The question is which of 13 crystals of space group Pm has a minimum direct gap of 1.18 eV, within 0.04 eV. The minimum direct gap is calculated with rev-vdW-DF2 in CP2K 2026.2, for one candidate at a time.

For each candidate, the formation energy is already known from earlier calculations. The following table gives these values.

```
candidate,formation energy (eV/atom)
Zr4Se7S,-1.43
SnSeS,-0.37
Ge8TeSe5S2,-0.29
Ge2Sn2Se3S,-0.39
GePbSeS,-0.46
Mo4TeSe3S4,-0.79
Sc3GaN4,-1.60
Sn2Se3S,-0.32
SnPb3Te2Se2,-0.49
Ge2Sn2TeSe3,-0.30
Ge3SnTe2Se2,-0.26
W2Mo2SeS7,-0.98
WMoSe2S2,-0.81
```

Among crystals of space group Pm, the formation energy and the minimum direct gap mostly move in opposite directions. So a higher formation energy points to a smaller minimum direct gap. This guides the next choice.

1. First, W2Mo2SeS7 is calculated. The result is 1.38 eV.
2. The value is too high. So the search moves to a higher formation energy. The next candidate is Mo4TeSe3S4 (−0.79 eV/atom), which gives 1.10 eV.
3. On a straight line through the last two points, the target lies at a formation energy of about −0.84 eV/atom. WMoSe2S2, with −0.81 eV/atom, is nearest among those left. Its result is 1.30 eV.

The wanted formation energy lies between −0.81 eV/atom and −0.79 eV/atom, judging by the results and the rule that guided the search. No untried candidate falls in this range. The search therefore ends here, after three runs. The closest value was 1.10 eV, for Mo4TeSe3S4.